Finding the pressure that gives MgAg (CsCl type) its target lattice parameter a

This memo tracks a search: for MgAg (CsCl type), what pressure brings the lattice parameter a to 3.25 Å within 0.01 Å? Each run uses PBEsol in VASP. For this study, runs are limited to 0, 2, 4, 6 and 8 GPa, with nothing in between.

We start at 0 GPa and get 3.28 Å. So far the result is too high. We know that pressure usually shortens the lattice parameters, so that points to 4 GPa as the next setting. It gives 3.23 Å. A straight line through the last two runs reaches the target at about 2.4 GPa. The nearest available setting is 2 GPa, which gives 3.25 Å. Close enough to the target of 3.25 Å, so we are done after three runs.